Which of the crystals of space group P2_13 comes closest to the wanted volume per atom

Which of 9 crystals of space group P2_13 has a volume per atom of 13.1 Å³, within 0.3 Å³? To find out, we calculate the volume per atom for one candidate after another with PBE in the unnamed code. For guidance, the table below gives the known mean atomic mass of each candidate.

```
candidate	mean atomic mass (u)
MoSb	108.9
RhSi	65.5
ZnAu	131.2
NiSi	43.4
WSb	152.8
RuBi	155.0
CuAu	130.3
WBi	196.4
GaMo	82.8
```

Earlier results for crystals of space group P2_13 show that those with a higher mean atomic mass mostly have a larger volume per atom, and this guides which candidate to try next.

For RuBi, the first candidate, the calculation yields 19.9 Å³. That is too high, so a crystal with a lower mean atomic mass is next: NiSi, whose mean atomic mass is 43.4 u. It gives 11.5 Å³. Drawing a straight line through the two latest results suggests a mean atomic mass of roughly 64.7 u. The closest remaining crystal is RhSi, at 65.5 u, which yields 13.1 Å³. Since the result agrees with the target value, 13.1 Å³, within the tolerance, this is the crystal we wanted.